Finding the strain along the line at right angles to a shortest lattice vector under uniaxial stress at which MnCdCl4 (single layer) reaches a target band gap

This section asks which strain along the line at right angles to a shortest lattice vector under uniaxial stress gives MnCdCl4 (single layer) a band gap of 2.253 eV, within 0.005 eV, and answers it with PBE calculations in SIESTA 5.4.2. Calculations can be done at -2, -1, 0, +1 and +2 % and at no other setting.

At -2 %, the first run gives 2.325 eV. A value that is too high at the outermost setting leaves a single direction open. The search therefore continues with -1 % and obtains 2.319 eV. The last step went the right way but not far enough, so the next run is at +1 %, further on. It gives 2.251 eV. With this value the target of 2.253 eV is met, and no further run is needed.

All runs described in this section are collected in the following table in the order they were carried out.

```
strain (%)  band gap (eV)
-2                  2.325
-1                  2.319
1                   2.251
```